At which pressure does the mean nearest-neighbour distance of SiO2 (P6_222) reach 1.617 Å, within 0.001 Å? I answer this question with PBE calculations in Quantum ESPRESSO. I can only run the calculation at the following settings: 0, 2.5, 5 and 10 GPa.

My first run is at 0 GPa. The result is 1.623 Å.

My result is too high at this point. Since pressure usually brings the atoms closer together, the next setting should be 2.5 GPa. It gives 1.617 Å. This is within the tolerance, so the search ends here.